**Tuning the ionisation energy of InSe (single layer) by biaxial strain in its plane**

Target: an ionisation energy of 5.833 eV for InSe (single layer), within 0.009 eV. Setting: biaxial strain in its plane. Method: PBE in VASP 6.6.1. Calculations are available only at 0, +1.2, +2.4 and +4.8 %.

The first run, at 0 %, gives 5.937 eV. The search began at an end of the available settings. That result exceeds the target. The next candidate is +1.2 %, on the only side left. It yields 5.878 eV.

Drawing a straight line through the last two results points to about +2.1 %. At the nearest setting, +2.4 %, the result is 5.827 eV. The result lies within the tolerance. The search ends after three runs.